This workflow looks for the share of Ca replaced by Mg that brings the lattice parameter a of CaO (rock salt) to 4.764 Å, allowing a deviation of 0.030 Å, and answers the question with PET-OMAD-S calculations in UPET 0.3.1. No runs can be made between the listed settings, which are 0, 25, 50, 75 and 100 %.

Starting at 50 %, the workflow obtains 4.542 Å. Because the result is too low and one run cannot tell which way to go, 100 % is tried as a second setting, giving 4.218 Å. A straight line through the last two runs reaches the target at about 16 %. The nearest available setting is 25 %, which gives 4.662 Å. Drawing a straight line through the two most recent results puts the target near 8 %, so the next run uses the closest available setting, 0 %, and obtains 4.766 Å. Since the result falls inside the tolerance, the search is complete after four runs.